Calculations with PBEsol in Quantum ESPRESSO 7.5, performed for one candidate at a time, were used to find which of 13 tin-doped crystals that contain oxygen has a substitution energy of 3.94 eV, within 0.20 eV.

Earlier calculations provide the distance to the site's neighbours for every candidate, as given below.

```
candidate   crystal structure                      defect  mean distance to neighbours (Å)
Cr2O3                    R-3c  Sn-doped, cell of 40 atoms                           2.0709
MgAlInO4                  R3m  Sn-doped, cell of 28 atoms                           2.0638
BaAl2Si2O8                P-3  Sn-doped, cell of 39 atoms                           1.9301
Si3GeO8                    C2  Sn-doped, cell of 24 atoms                           1.9291
AlGaIn2O6                  R3  Sn-doped, cell of 40 atoms                           2.0857
AlGa2InO6                  R3  Sn-doped, cell of 40 atoms                           2.1676
NbPO5                  P4/nmm  Sn-doped, cell of 28 atoms                           2.0375
SrTiO3                 I4/mcm  Sn-doped, cell of 40 atoms                           2.0315
ScGa2InO6                  R3  Sn-doped, cell of 40 atoms                           2.1433
RuBiO3                    R3c  Sn-doped, cell of 30 atoms                           2.2931
VMnCuO4                  Cmcm  Sn-doped, cell of 28 atoms                           1.9708
GaIn3O6                    R3  Sn-doped, cell of 40 atoms                           2.1213
ZnCdO2                   P3m1  Sn-doped, cell of 32 atoms                           2.0170
```

In earlier results for tin-doped crystals that contain oxygen, those with a larger distance to the site's neighbours were mostly found to have a lower substitution energy, and the candidates were selected accordingly.

We began with Sn-doped RuBiO3, whose substitution energy comes out as −0.39 eV. The result falls short of the target. Moving to a smaller distance to the site's neighbours, we calculated Sn-doped GaIn3O6 (2.1213 Å) and obtained 0.52 eV. Being too low, the value calls for a smaller distance to the site's neighbours. For Sn-doped VMnCuO4, with 1.9708 Å, the result is 3.90 eV. Since its value matches the target of 3.94 eV within the tolerance, this crystal is the one that was looked for.